**Tuning the mean nearest-neighbour distance of AlIn3As3N (P3m1) by biaxial strain in the (0001) plane**

The task is to find the biaxial strain in the (0001) plane that brings the mean nearest-neighbour distance of AlIn3As3N (P3m1) to 2.450 Å within 0.002 Å. To this end, calculations were performed with PET-OMat-S in UPET. Only the settings -1.2, 0, +1.2 and +2.4 % are open to calculation in the present work.

The initial run was made at 0 % and produced 2.430 Å.

It is established that stretching a crystal usually moves its atoms apart. Given that the value so far is too low, the next setting to examine is +1.2 %, and its result is 2.440 Å.

A straight line through the last two runs reaches the target at about +2.4 %. The nearest available setting is +2.4 %, which gave 2.450 Å.

At +2.4 %, the result of 2.450 Å lies within the tolerance, and the search was concluded after three runs.